Which of 10 point defects in crystals that contain selenium has a change in volume per atom of 1.01 %, to within 0.20 %? The change in volume per atom is calculated with r2SCAN+D3(BJ) in VASP 6.6.1, one candidate at a time.

The table lists the distance to the site's neighbours for each candidate, taken from earlier calculations.

| candidate | crystal structure | defect | mean distance to neighbours (Å) |
|---|---|---|---|
| TiSnSe4 | P2/m | Bi-doped, cell of 24 atoms | 2.8566 |
| NbMo3Se4S4 | Pm | 12.5% Sb | 2.8577 |
| BiSb3Te3Se3 | R3m | S-doped, cell of 30 atoms | 2.6733 |
| HfSn2SeS5 | P3m1 | Te-doped, cell of 36 atoms | 2.8393 |
| Sn3Se4S2 | P3m1 | Bi-doped, cell of 36 atoms | 2.7731 |
| GeSnSe4 | P2/m | P-doped, cell of 24 atoms | 2.4918 |
| W2Te2SeS | P3m1 | Cl-doped, cell of 24 atoms | 2.5583 |
| Mo4Se5S3 | P3m1 | W-doped, cell of 36 atoms | 2.4655 |
| PtSnSe4 | P2/m | Zr-doped, cell of 24 atoms | 2.7024 |
| Se | P3_121 | P-doped, cell of 27 atoms | 2.2765 |

For point defects in crystals that contain selenium, earlier results link a larger distance to the site's neighbours with a larger change in volume per atom in most cases. That trend steers the choice of candidate. For NbMo3Se4S4 with 12.5% Sb, the first candidate, the change in volume per atom is 1.43 %. Since the value is too high, Te-doped HfSn2SeS5 is chosen for its smaller distance to the site's neighbours of 2.8393 Å. Its result is 1.35 %. Too high. The next candidate should have a smaller distance to the site's neighbours, so Bi-doped Sn3Se4S2 (2.7731 Å) is tried. It gives 1.04 %. This is the crystal in question, and the search ends.